Finding the strain along [001] under uniaxial stress that gives GeO2 (rutile) a chosen band gap

Target: a band gap of 3.838 eV for GeO2 (rutile), within 0.030 eV, reached by adjusting the strain along [001] under uniaxial stress. Method: GLLB-SC, in GPAW. Structural relaxation was not part of these runs. It had been done before, with PBE. We can perform runs at -4.5, -3, -1.5 and 0 %, but at no other settings.

A first calculation at -3 % returns 3.607 eV.

The value is too low so far. To learn how it responds, the next run is at -4.5 %, giving 3.832 eV.

The result lies close enough to the target of 3.838 eV, and the search stops after two runs.